This search aimed to find, among 9 crystals that contain molybdenum, one whose Fermi velocity came within 0.20 ×10⁵ m/s of 3.87 ×10⁵ m/s. Each candidate was calculated in turn with r2SCAN+SOC using the unnamed plane-wave code. Relaxation of the crystal structures had been carried out beforehand with PBEsol. The mean atomic mass of each candidate was already known and is listed in the following table.

```
candidate  structure  mean atomic mass (u)
TaW2Mo          P2/m                   161
TiRu2Mo       P4/mmm                    86
WMo             Cmmm                   140
TiMoN2         P-3m1                    43
NbAlMo          P3m1                    72
TaWMo2       Heusler                   139
NbMoAs2        P-3m1                    85
TaMo2           Fmmm                   124
PtMo            Pmma                   146
```

For crystals that contain molybdenum, a higher mean atomic mass had mostly coincided with a higher Fermi velocity in earlier results, so candidates were selected with this in mind.

1. The first candidate was TaW2Mo, whose Fermi velocity came out as 7.48 ×10⁵ m/s.
2. As the result lay above the target, NbMoAs2 was taken next for its lower mean atomic mass of 85 u, and it gave 4.29 ×10⁵ m/s.
3. A straight line through the last two results gave about 75 u for the mean atomic mass at the target. The candidate left closest to this was NbAlMo, at 72 u, and it gave 4.26 ×10⁵ m/s.
4. To bring the value down, the search moved to a lower mean atomic mass: TiMoN2, with 43 u, gave 3.81 ×10⁵ m/s.

With this result the crystal being looked for had been found, after four runs.